Determination of the strain along [0001] under uniaxial stress that gives ZnCdSiGeO6 (R3) a specified minimum direct gap

The aim is to determine at which strain along [0001] under uniaxial stress the minimum direct gap of ZnCdSiGeO6 (R3) reaches 2.45 eV, within 0.01 eV. This is addressed with calculations at the PBEsol level in CP2K 2026.2. Prior to these calculations, the structures had been relaxed with r2SCAN. Calculations are available only at 0, +1, +2 and +3 %.

At 0 %, the starting point, the calculation gives 2.57 eV. A value that is too high at the very edge of the range leaves only one direction open. Accordingly, +1 % is tried next, with a result of 2.51 eV. On a linear estimate from the last two points, the target would be met at about +2.0 %. A run at +2 %, the nearest setting available, gives 2.45 eV. The result meets the target of 2.45 eV within the tolerance, so the search stops after three runs.